# Finding the biaxial strain in the (001) plane that gives ZrHf3O8 (P-4m2) a chosen band gap

Our question is at what biaxial strain in the (001) plane the band gap of ZrHf3O8 (P-4m2) reaches 4.1 eV, allowing a tolerance of 0.1 eV. To answer it, we run calculations with MS2 in VASP. It is important to know that the atomic positions and cell shapes came from an earlier relaxation with PBE. Only -2.4, -1.2, 0, +1.2 and +2.4 % are available as settings for the runs, and any answer must be chosen from among them.

The first run is made at 0 % and gives a value of 4.6 eV. The value is above the target. Since one run does not show the direction, we try +2.4 % next and get 4.2 eV. This is close enough to 4.1 eV to count as a match, so no further runs are needed. In total we made two runs.